We run GPAW with LDA at several values of the biaxial strain in the (001) plane until the band gap of SiGe5N8 (Pm) lies within 0.01 eV of 2.52 eV. The setup permits runs at 0, +0.5, +1 and +1.5 %. No intermediate or further settings enter the calculation.

We begin with a run at 0 %. It gives 2.65 eV. The first run uses the outermost setting and returns a value that is too high, so every remaining candidate lies on one side of it. The next run uses +0.5 % and gives 2.60 eV.

Drawing a straight line through the last two results, we expect the target at about +1.30 %. The run at +1.5 %, the nearest setting, yields 2.44 eV. A straight line through the last two runs reaches the target at about +1.00 %. The nearest available setting is +1 %, and it gives 2.52 eV. The result meets the target of 2.52 eV within the tolerance, so the search stops here.

All runs from this protocol appear below, in the order we carry them out.

```
strain (%),band gap (eV)
0,2.65
0.5,2.60
1.5,2.44
1,2.52
```